The question is which pressure gives LuScSi2O7 (C2) a volume per atom of 11.550 Å³, within a tolerance of 0.060 Å³. Each step is a calculation with SevenNet-0+D3(BJ), carried out in SevenNet. Because runs can only be performed at 0, 2, 4 and 8 GPa, the question comes down to choosing among these settings.

To begin with, a run at 4 GPa gives 11.696 Å³.

So far the result is too high. Physics offers a guide here: pressure lowers the volume per atom. Following that hint, the next run uses 8 GPa and yields 11.389 Å³. In the end no setting hits the mark. The neighbouring settings 4 GPa and 8 GPa give results that bracket the target of 11.550 Å³, yet neither falls within the tolerance. The closer of the two is 4 GPa, at 11.696 Å³, and a straight line between the two results would reach the target at roughly 5.9 GPa.